We wish to determine the biaxial strain in the (10-10) plane for which InGaZnO4 (R3m) has a minimum direct gap of 2.881 eV, allowing a tolerance of 0.010 eV. Each trial is a calculation with HSE06, carried out in VASP 6.6.1. The admissible settings for a run are 0, +0.5, +1 and +1.5 %. No other values can be treated.

The first run, at 0 %, gives 3.007 eV.

The first run was made at the extreme setting, and the value obtained is too high. Only settings on one side remain, so +0.5 % is taken next. It gives 2.958 eV.

From a linear estimate based on the last two runs, the target should be reached at about +1.29 %. The run at +1.5 %, the nearest possible setting, gives 2.860 eV.

The target lies between the results at +0.5 % and +1.5 %. We therefore try +1 %, which lies between them, and obtain 2.908 eV.

Between the neighbouring settings +1 % and +1.5 % the result passes through the target value 2.881 eV, but neither setting brings it within the tolerance. The best available choice is +1.5 %, which gives 2.860 eV. A linear estimate between the two results places the target near +1.28 %.